Among 12 crystals of space group C2, we seek a crystal whose minimum optical phonon frequency equals 50.3 cm⁻¹ to within 3.0 cm⁻¹. Candidates are calculated one after the other with PET-OMat-S, using UPET.

The following table lists the candidates together with their bulk modulus, taken from earlier calculations.

| candidate | bulk modulus (GPa) |
|---|---|
| TiSn3Se2S6 | 37.0 |
| Hf2Si3Ge | 126.9 |
| V2MnAuO7 | 65.5 |
| MgAl2Se2S2 | 36.4 |
| AlGa2In3Sb6 | 40.3 |
| AlGa2In3P6 | 68.3 |
| Co4Ag | 149.2 |
| TaInAs | 92.1 |
| ScAlCdTe2S2 | 24.9 |
| Zr2Ti2Si5Ge3 | 118.2 |
| AlGa2In3As6 | 53.5 |
| Zn4Hg2Te4SeS | 43.1 |

Within crystals of space group C2, those with a higher bulk modulus have in earlier results mostly shown a higher minimum optical phonon frequency. The next candidate is chosen with this in mind.

The search begins with Zn4Hg2Te4SeS. Its minimum optical phonon frequency is 22.9 cm⁻¹. This is too low, so a crystal with a higher bulk modulus is taken next: TaInAs, with a bulk modulus of 92.1 GPa. It gives 50.0 cm⁻¹. Since this crystal matches the target of 50.3 cm⁻¹, the search concludes with it.